## Finding the biaxial strain in the (0001) plane that gives MoSeS (P6_3mc) a target volume per atom

Goal: a volume per atom of 19.550 Å³ (tolerance 0.060 Å³) for MoSeS (P6_3mc), by adjusting the biaxial strain in the (0001) plane. Method: rev-vdW-DF2 in Quantum ESPRESSO. Only the settings -1, 0, +1 and +2 % are open to me for calculations.

The first run, at 0 %, gave 19.134 Å³. The last value was too low. Because stretching a crystal usually gives it more volume, I chose +2 % for the next run, and it gave 19.732 Å³. A straight line through the last two runs reaches the target at about +1.4 %. The nearest available setting is +1 %, which gave 19.429 Å³. I found no setting that gives 19.550 Å³ within the tolerance. The settings +1 % and +2 % are adjacent, and their results lie on either side of the target without reaching it. Of the two, +1 % comes closest with 19.429 Å³. Interpolating linearly, the target would be reached at about +1.4 %.